**Setting the volume per atom of Co2Ir (CdI2 type) by biaxial strain in the (0001) plane**

The target is a volume per atom of 12.33 Å³ for Co2Ir (CdI2 type), within 0.03 Å³. To find the biaxial strain in the (0001) plane that gives it, runs with PBEsol in GPAW 26.7.0 were made. For this search, the permitted settings are -1, 0, +1 and +2 % and no others.

At 0 %, the first run gives 11.98 Å³. It is known that stretching a crystal usually gives it more volume. As the current value is too low, the next setting is +2 %, and it gives 12.33 Å³. This lies within the tolerance, and the search ends here.